At which biaxial strain in the (001) plane does the density of Zr3TiO8 (I-42m) come to 5.488 g/cm³, within 0.010 g/cm³? We answer this with rigid-ion Morse calculations in LAMMPS 22 Jul 2025. We can run the calculation at -1.5, -0.75, 0, +0.75 and +1.5 %, and at no other setting.

The search begins at 0 %. This gives 5.554 g/cm³. The value so far is too high. We know that stretching a crystal usually lowers its density. The next setting is therefore +1.5 %. It gives 5.420 g/cm³. A linear estimate puts the target at about +0.74 %. The closest setting we can use is +0.75 %. This yields 5.487 g/cm³. This is close enough. The search is complete after three runs.